Searching among crystals that contain silicon for a given mean nearest-neighbour distance

Which of 13 crystals that contain silicon has a mean nearest-neighbour distance of 2.380 Å, to within 0.020 Å? The mean nearest-neighbour distance is calculated with PET-OMAD-S in UPET, one candidate at a time. The mean atomic mass of each candidate is already known and is given in the table below.

| candidate | structure | mean atomic mass (u) |
|---|---|---|
| SiC | Amm2 | 20 |
| ScZrNi4Si4 | Cmmm | 48 |
| Si3Sn4C | Pm | 71 |
| Si5Ge6Sn | Cm | 58 |
| NiPtSi2 | Pmn2_1 | 77 |
| ZrNb3Si2C6 | P3m1 | 42 |
| TaNbW2Si8 | Cmm2 | 72 |
| TiNbSiGe | Cmm2 | 60 |
| TiTaSi2Ge2 | C2 | 72 |
| La2Ru6SiGe3 | P-6m2 | 94 |
| Y2Ru2SiGe | Pmn2_1 | 80 |
| CoIrSi2 | P2_1 | 77 |
| Ti2WMoSi8 | C222 | 50 |

In earlier results for crystals that contain silicon, those with a higher mean atomic mass have mostly had a larger mean nearest-neighbour distance, so we choose candidates with this in mind. For the first candidate, TiTaSi2Ge2, we obtain a mean nearest-neighbour distance of 2.573 Å. Since the value is too high, we choose TiNbSiGe, with a lower mean atomic mass of 60 u, and obtain 2.554 Å. To bring the value down, we move to ScZrNi4Si4, whose mean atomic mass of 48 u is lower. Its result is 2.377 Å. With this result we have found the crystal sought, and the search ends.